**Crystals that contain germanium and their mean nearest-neighbour distances: finding the one we needed**

We had 8 crystals that contain germanium and wanted one with a mean nearest-neighbour distance of 2.363 Å, give or take 0.006 Å. Each candidate took its own PBEsol calculation in GPAW, one after the other.

What we knew going in was the mean atomic mass of each candidate, shown below.

| candidate | mean atomic mass (u) |
|---|---|
| PdPtGe2 (Pmn2_1) | 111.7 |
| Pd2Ru2Si3Ge (Pm) | 71.5 |
| Ti2Ge (Fd-3m) | 56.1 |
| SiGe4Pb3 (P-43m) | 117.5 |
| Ni2PtRuGe4 (Pm) | 88.0 |
| GeBi2Te2Se2 (I-4m2) | 129.1 |
| Si3Ge (Cc) | 39.2 |
| Ni4HgGe (P-6m2) | 84.7 |

Earlier work on crystals that contain germanium had shown that a higher mean atomic mass mostly meant a larger mean nearest-neighbour distance, so we chose accordingly. The first candidate was GeBi2Te2Se2, and its mean nearest-neighbour distance came out as 2.916 Å. To bring the value down, the next pick had a lower mean atomic mass. It was Si3Ge, whose mean atomic mass was 39.2 u, and the result was 2.363 Å. So this was the crystal we had been looking for.